Find the strain along [001] under uniaxial stress for which the maximum zone-centre phonon frequency without LO shift of LuVO4 (I4_1/amd) equals 907.03 cm⁻¹, within 0.50 cm⁻¹. The calculations use PBEsol and run in the unnamed plane-wave code. The runs can be done at -1.2, 0, +1.2 and +2.4 %. No other settings are possible.

The first run is at +2.4 %. It gives 900.21 cm⁻¹. Since the first run sits at the end of the range and gives a value that is too low, only one direction is open. We try +1.2 %. This gives 903.30 cm⁻¹. A straight line through the last two runs reaches the target at about −0.2 %. The nearest setting available is 0 %. It gives 906.71 cm⁻¹. The result lies within the tolerance. We are done after three runs.